Task: find which of 10 crystals of space group Cmc2_1 that contain nitrogen has a Young's modulus of 59 GPa, within 10 GPa. The Young's modulus is calculated for one candidate at a time with PBE in the unnamed code. Earlier calculations give the volume per atom of each candidate:

| candidate | volume per atom (Å³) |
|---|---|
| Ti2N2O | 16.7 |
| Ge2N2O | 14.3 |
| Ti2SN2 | 18.5 |
| ScIn2N3 | 15.5 |
| B3P2N | 9.6 |
| AlIn2N3 | 14.0 |
| Si2N2O | 12.2 |
| GaIn2N3 | 14.5 |
| B3PN2 | 7.7 |
| In3BN4 | 12.7 |

Within crystals of space group Cmc2_1 that contain nitrogen, candidates with a larger volume per atom have mostly shown a lower Young's modulus in earlier results, which directs the selection.

Starting with B3PN2, the result is 572 GPa. To lower the result, Ti2SN2 is tried, with a larger volume per atom of 18.5 Å³. It gives 57 GPa. The crystal therefore meets the target 59 GPa, which completes the search.